### Locating, among crystals that contain magnesium, a crystal of given mean nearest-neighbour distance

The question here is which of 10 crystals that contain magnesium has a mean nearest-neighbour distance of 2.484 Å, to within 0.030 Å. I calculated the mean nearest-neighbour distance of the candidates one after another with PBEsol, using VASP. The mean atomic mass of each candidate is already known and is listed in the table below.

| candidate | mean atomic mass (u) |
|---|---|
| NaLaMg4P4 (P2/m) | 38.30 |
| MgMn4Cd3O8 (P3m1) | 44.33 |
| MgWSe4 (P2/c) | 87.34 |
| Mg2ZrHfTi2O10 (Cm) | 35.88 |
| MgSn2Sb2 (R-3m) | 101.05 |
| MgCdO2 (P-4m2) | 42.18 |
| MgAg2GeSe4 (I-42m) | 78.57 |
| Mg7Se6S (Imm2) | 48.29 |
| MgP2O6 (C2/c) | 20.25 |
| Mg6Sb3As (R-3m) | 58.60 |

I chose candidates using a trend seen in earlier results for crystals that contain magnesium: those with a higher mean atomic mass mostly also have a larger mean nearest-neighbour distance.

The first candidate was MgP2O6, for which I obtained a mean nearest-neighbour distance of 1.575 Å. Since the result is below the target, the next candidate was MgAg2GeSe4, with a higher mean atomic mass of 78.57 u. This gave 2.470 Å. With this result inside the tolerance, I identified this crystal as the one sought.